Which of these 15 point defects in crystals that contain tin has a change in volume per atom of -1.60 %, within 0.20 %? We find out by calculating change in volume per atom for one candidate after another with PBE+D3(BJ) in GPAW 26.7.0. From earlier calculations we already know the distance to the site's neighbours for every candidate. The table lists them.

| candidate | crystal structure | defect | mean distance to neighbours (Å) |
|---|---|---|---|
| GeSnSe3S | P3m1 | Ta-doped, −1.6% biaxial strain in the (0001) plane, cell of 24 atoms | 2.53 |
| Sn5Se9S | P3m1 | Sb-doped, cell of 45 atoms | 2.94 |
| SnS2 | P6_3mc | Cl-doped, cell of 24 atoms | 2.75 |
| ZrSnS4 | P2/m | As-doped, cell of 24 atoms | 2.84 |
| ZrSnSeS3 | P3m1 | Bi-doped, cell of 24 atoms | 2.71 |
| PtSnSe3S | P3m1 | Sb-doped, cell of 24 atoms | 2.86 |
| Sn4Se3S5 | P3m1 | 25% Bi | 2.83 |
| Sn4Se5S3 | Cm | Br-doped, cell of 24 atoms | 2.89 |
| ZrSn2S6 | P-3m1 | Ta-doped, cell of 36 atoms | 2.49 |
| Sn2SeS3 | P3m1 | Br-doped, +1% biaxial strain in the (0001) plane, cell of 24 atoms | 2.88 |
| BaSnF4 | P4/nmm | Sb-doped, cell of 24 atoms | 2.16 |
| TiSnSeS3 | P3m1 | 8.33% As | 2.60 |
| NbSnS4 | P-3m1 | Ga-doped, cell of 24 atoms | 2.45 |
| ZrSn3Se8 | P-3m1 | P-doped, cell of 36 atoms | 2.60 |
| TiSn2S6 | C2/m | Bi-doped, cell of 27 atoms | 2.73 |

Looking at earlier results for point defects in crystals that contain tin, we see that a larger distance to the site's neighbours usually comes with a larger change in volume per atom. That tells us where to look.

The first candidate is P-doped ZrSn3Se8, which gives -1.35 %. The value being too high, the search turns to Ta-doped GeSnSe3S, which has a smaller distance to the site's neighbours (2.53 Å). Its calculated value is -0.48 %. So Ta-doped GeSnSe3S took us further from the target, even though distance to the site's neighbours said otherwise. Distance to the site's neighbours is only a rough guide, and the search continues. Since the result is above the target, we pick Ga-doped NbSnS4 with its smaller distance to the site's neighbours of 2.45 Å. That gives -3.13 %. A straight line through the last two results puts the target at a distance to the site's neighbours of about 2.50 Å. The closest remaining candidate is Ta-doped ZrSn2S6, at 2.49 Å, and it gives -1.55 %. That matches the target of -1.60 % within the tolerance, so this crystal is the one we wanted.